We seek the biaxial strain in the (0001) plane at which W2Mo2Te5Se3 (P3m1) attains a minimum direct gap of 0.34 eV to within 0.01 eV, determining it through LDA calculations in GPAW. The crystal structures used here had previously been relaxed with rev-vdW-DF2. Because runs can be performed only at -1.6, -0.8, 0 and +0.8 %, the discussion that follows is confined to these settings.

A calculation at 0 % provides the starting value of 0.27 eV. The first value undershoots, and to learn which way to proceed a run at −0.8 % is added, which gives 0.35 eV. This value is within the tolerance of the target, so no further runs were needed, and the search was complete after two runs. Between the calculated settings, exactly 0.34 eV would correspond to roughly −0.700 %.